The task is to find which of 12 crystals that contain bismuth has a minimum direct gap of 3.7 eV, within 0.2 eV. The minimum direct gap is calculated for one candidate at a time, with HSE06 in VASP 6.6.1. The geometries were taken from an earlier relaxation with r2SCAN, a method different from the one used here. What we know beforehand is the mean atomic mass of every candidate, listed here:

```
candidate    structure  mean atomic mass (u)
ScAu2BiO4        P-3m1                 88.98
TaVBi2O8          P2/c                 64.82
V2GaBiO8           P-1                 42.38
TaBi2SbO8         P2/c                 70.72
LiBiTe2           R-3m                117.78
Sr6BiPN2         Fm-3m                 79.37
Li2ScBiS4         C2/m                 49.51
TaBi2AsO8         P2/c                 66.82
TaBi2PO8          P2/c                 63.16
RbMnBi          P4/nmm                116.46
Sc3Ge2BiTe8         Pm                107.85
BiPSe4            Cmcm                 92.64
```

Earlier results for crystals that contain bismuth show that those with a higher mean atomic mass mostly have a smaller minimum direct gap, and we use this to guide the choice of the next candidate.

1. The first candidate is TaBi2PO8, whose minimum direct gap comes out at 5.3 eV.
2. Since the result is above the target, we turn to a crystal with a higher mean atomic mass, namely ScAu2BiO4 (88.98 u). It gives 2.9 eV.
3. On a straight line through the last two points, the target corresponds to a mean atomic mass of about 80.37 u. We therefore take Sr6BiPN2, whose mean atomic mass of 79.37 u is the closest left, and obtain 1.1 eV.
4. Contrary to the rule of thumb, Sr6BiPN2 takes us further from the target. The mean atomic mass evidently does not decide everything, and we go on from here. Since the result is below the target, we turn to a crystal with a lower mean atomic mass, namely TaVBi2O8 (64.82 u). It gives 3.8 eV.

This is the crystal we were looking for, so the search ends here after four runs.